### Finding the biaxial strain in the (11-20) plane that gives Al2Cu (CdI2 type) a chosen volume per atom

For Al2Cu (CdI2 type), we look for the biaxial strain in the (11-20) plane at which the volume per atom equals 15.6 Å³ within 0.1 Å³. Each run uses PBE in CP2K. The setting must come from the list 0, +1.5, +3 and +4.5 %, as these are the only values at which a run is possible.

The search opens with a run at 0 %. It yields 14.8 Å³. So far the value is too low. Given that stretching a crystal usually gives it more volume, the search turns to +1.5 %, where the calculation yields 15.0 Å³. The last change points the right way without reaching the target, so we push on to +4.5 %. There we find 15.6 Å³. After three runs, the setting +4.5 % yields 15.6 Å³ and so meets the target.